Which of 11 crystals of space group P4/mmm that contain germanium comes to a bulk modulus of 39.05 GPa, give or take 6.00 GPa? To find out, PET-OMat-S calculations in UPET 0.3.1 are run for one candidate at a time.

Values of the mean nearest-neighbour distance from earlier calculations are available for all candidates and are shown below.

| candidate | mean nearest-neighbour distance (Å) |
|---|---|
| Ru6SiGe | 2.6580 |
| PtGeTeSe | 2.7753 |
| CuGeTeSe | 2.7490 |
| Co6GeSnC2 | 2.0440 |
| Fe6RuGe | 2.4984 |
| Mn6GaGe | 2.5758 |
| Fe6GeSnC2 | 2.0368 |
| Mn2AlCo4Ge | 2.4705 |
| Cd7Ge | 3.1445 |
| LaCoNiGe2 | 2.5477 |
| Mn6GePb | 2.5746 |

Earlier results for crystals of space group P4/mmm that contain germanium show that those with a larger mean nearest-neighbour distance mostly have a lower bulk modulus, and this guides the choice of candidates.

The first candidate is Mn6GaGe, with a calculated bulk modulus of 142.53 GPa. To bring the result down, a crystal with a larger mean nearest-neighbour distance is needed, and Cd7Ge, with a mean nearest-neighbour distance of 3.1445 Å, gives 42.55 GPa. This meets the target of 39.05 GPa within the tolerance, so this crystal is the match, after two runs.